Screening crystals of the Cu3Au type by Fermi velocity

Among 8 crystals of the Cu3Au type, we seek one whose Fermi velocity is 2.585 ×10⁵ m/s within 0.100 ×10⁵ m/s, calculating candidates one by one with revPBE in FLEUR. The crystal structures had previously been relaxed with PBE. Each candidate's mean atomic mass is known from the outset and appears in the table that follows.

| candidate | mean atomic mass (u) |
|---|---|
| HfIr3 | 188.79 |
| TaIr3 | 189.40 |
| Fe3Pt | 90.65 |
| Ni3Pt | 92.79 |
| ZrIr3 | 166.97 |
| CrIr3 | 157.16 |
| FeIr3 | 158.13 |
| Fe3Pd | 68.49 |

Which candidate to try is decided with reference to crystals of the Cu3Au type, for which earlier work shows that a higher mean atomic mass is mostly accompanied by a higher Fermi velocity.

1. The first candidate is HfIr3, whose Fermi velocity comes out at 4.813 ×10⁵ m/s.
2. To lower the result, a candidate with a lower mean atomic mass is needed, and Ni3Pt (92.79 u) is calculated next, giving 2.571 ×10⁵ m/s.

This crystal therefore meets the requirement, and the search is complete.